Question: which of 10 single layers has an electron affinity of 1.232 eV, within 0.200 eV? The electron affinity is calculated for one candidate at a time, with HSE06 in Quantum ESPRESSO. Geometries come from an earlier relaxation with PBEsol.

Earlier calculations give the band gap of each candidate:

| candidate | band gap (eV) |
|---|---|
| AgBr | 3.0 |
| AlB3N4 | 5.1 |
| BePO3 | 4.8 |
| AgI | 3.2 |
| AlBP2 | 2.3 |
| AuBr | 1.2 |
| CuBr | 3.2 |
| AgCl | 3.3 |
| NbRhS4 | 0.9 |
| AlB2N3 | 4.8 |

Guide for the choice: in earlier results for single layers, a larger band gap mostly comes with a smaller electron affinity.

Beginning with NbRhS4 gives 5.460 eV. To bring the value down, AlB3N4 is chosen (band gap 5.1 eV, larger). Result: 1.246 eV. This is the crystal that was looked for, so the search stops here.